The aim is to find the pressure at which the change in volume per atom of Pt (fcc) reaches -2.1 %, to within 0.1 %. Calculations with MACE-MPA-0 in MACE are used for this. The available settings are limited to 1.5, 3, 4.5 and 6 GPa.

A first run at 1.5 GPa yields -0.6 %. The search began at one end of the range, where the value came out too high. Moving to the only side left, 3 GPa gives -1.2 %. Moving on in the same direction to 4.5 GPa gives -1.7 %. By a linear estimate the target lies at about 5.7 GPa. The nearest setting is 6 GPa, and it returns -2.3 %. No available setting gives -2.1 % within the tolerance. The neighbouring settings 4.5 GPa and 6 GPa bracket it, and 6 GPa is the closer, with -2.3 %. On a straight line between them, the target is reached at about 5.5 GPa.